Share of In replaced by Ga and the band gap of InN (zinc blende)

Target: a band gap of 1.1 eV (within 0.2 eV) for InN (zinc blende). The share of In replaced by Ga is varied and each setting is calculated with r2SCAN in the unnamed plane-wave code. Calculations are available only at 0, 25, 50, 75 and 100 %.

Starting at 100 %, the run gives 2.2 eV. Because the first run, at the end of the range, gave too high a value, all remaining candidates lie on one side. The next is 75 %, with a result of 1.4 eV. The change was in the right direction but too small. A run further on, at 50 %, gives 0.6 eV. The target of 1.1 eV lies between the results for 50 % and 75 %, which are neighbouring settings, but neither result is within the tolerance. The closest is 75 %, with 1.4 eV. A straight line between the two results reaches the target at about 66 %.